# Search among crystals of three elements for a specified minimum direct gap

The aim was to find which of 11 crystals of three elements has a minimum direct gap of 2.4 eV to within 0.1 eV. Candidates were calculated one after another with VASP 6.6.1 at the r2SCAN+rVV10 level. Earlier calculations provide the formation energy for every candidate. These values are given below.

```
candidate         structure  formation energy (eV/atom)
AlAuO2                 R-3m                       -2.18
MgSnO2                 P4mm                       -1.97
Ga2AsP               Pmn2_1                       -0.47
InB3N4                 Imm2                       -0.23
MgGeN2                 P3m1                       -0.59
NaCdF3     cubic perovskite                       -2.49
GaBAs2                 Aem2                        0.26
W3MoTe8               P-6m2                       -0.14
Ga3InS4                P3m1                       -0.77
W2Te3Se                P3m1                       -0.19
GaBN2                  Pmma                       -0.58
```

The choice of the next candidate was based on earlier results for crystals of three elements, according to which a higher formation energy is mostly accompanied by a smaller minimum direct gap. A value of 0.9 eV was obtained for the first candidate, GaBAs2. The value being below the target, the next candidate was Ga3InS4, which has a lower formation energy (-0.77 eV/atom). It gave 1.8 eV. As the value was too low, MgSnO2 was taken next because of its lower formation energy of -1.97 eV/atom. A value of 2.4 eV was obtained. With this value, the crystal sought was found, and no further candidates were examined.